The question to be answered is which of 10 crystals of space group I-42m has a mean nearest-neighbour distance of 2.25 Å, within 0.02 Å. The mean nearest-neighbour distance is calculated for one candidate at a time with PET-MAD-S 1.6 in UPET.

The mean atomic mass of each candidate is already known and is listed below.

| candidate | mean atomic mass (u) |
|---|---|
| AlGaAg2S4 | 55.09 |
| In4As3P | 89.38 |
| CdCu2GeSe4 | 78.50 |
| Cu2HgPbTe4 | 130.66 |
| NaLaTi2O6 | 35.36 |
| Na2SrSiS4 | 36.24 |
| Si7Sn | 39.41 |
| Ga4Bi2SbP | 106.20 |
| Cu2HgSiS4 | 60.50 |
| Zr3HfO8 | 48.35 |

Earlier results for crystals of space group I-42m show a tendency for a higher mean atomic mass to go with a larger mean nearest-neighbour distance, and this tendency guides the search. A first calculation is made for Ga4Bi2SbP, giving 2.53 Å. A value above the target calls for a crystal with a lower mean atomic mass. The choice falls on Cu2HgSiS4 (60.50 u), which yields 2.24 Å. The crystal sought has thus been found, after two runs.